Target band gap of PbClF (P4/nmm): determination of the biaxial strain in the (001) plane

Target: a band gap of 3.296 eV for PbClF (P4/nmm), within 0.005 eV, set by biaxial strain in the (001) plane. Runs use WC in FLEUR MaX-R8.1. Geometries come from a prior relaxation with PBE. Runs can be performed at -3, -1.5, 0, +1.5 and +3 % and at no other setting.

The search begins at +1.5 %, giving 3.325 eV. This is too high, and one run does not show which way to go, so a second run follows at 0 %. It gives 3.317 eV. A straight line through the last two runs reaches the target at about -3.9 %. The nearest available setting, -3 %, gives 3.233 eV. The results at -3 % and 0 % bracket the target. A run at -1.5 %, between them, gives 3.299 eV. This meets the target within the tolerance, and no further runs are needed.

The following table collects each run described, in chronological order.

```
strain (%)  band gap (eV)
1.5                 3.325
0                   3.317
-3                  3.233
-1.5                3.299
```